The search concerns Mo2Te3S (Imm2): which biaxial strain in the (010) plane gives a minimum direct gap of 1.112 eV, within 0.010 eV? It is carried out with HSE06 in VASP. The geometries used here come from an earlier relaxation with r2SCAN+rVV10. Runs are restricted to the settings -1, -0.5, 0, +0.5 and +1 %.

First, 0 % is tried, giving 0.983 eV. The value is too low, and the direction to go is not yet clear. A second run at +0.5 % gives 0.924 eV.

The last two runs, joined by a straight line, point to about -1.09 %. At -1 %, the nearest available, 1.112 eV is obtained. This is close enough to the target. The search was completed in three runs.

The table below lists the runs described above, in the sequence in which they were performed.

```
strain (%)  minimum direct gap (eV)
0                             0.983
0.5                           0.924
-1                            1.112
```